There are 12 crystals of space group Cm to choose from. We want an effective hole mass of 0.86 mₑ, with a tolerance of 0.03 mₑ. GPAW 26.7.0 computes one candidate at a time with PBE. The table gives the minimum direct gap for each candidate. These values come from earlier calculations.

```
candidate,minimum direct gap (eV)
ZrHfSi8C10,0.762
ZnCd3Se4,0.601
YAl2In3N6,0.944
TiSiC2,1.016
AlGaSbAs,0.357
HfTiSi8C10,1.020
AlGa7As8,0.313
Zn4TeSe3,0.818
Ca2Mg4Bi3Sb,0.761
ZrTi5N4O6,1.734
Al5GaInAs7,1.061
Mg2Cd3HgTe6,0.811
```

The choice rests on earlier results for crystals of space group Cm. There, a larger minimum direct gap mostly comes with a larger effective hole mass.

We start with Zn4TeSe3. The result is 0.21 mₑ.

The value falls short of the target. We pick a larger minimum direct gap. ZrTi5N4O6 has 1.734 eV and yields 0.89 mₑ.

That is the crystal we wanted. The search took two runs.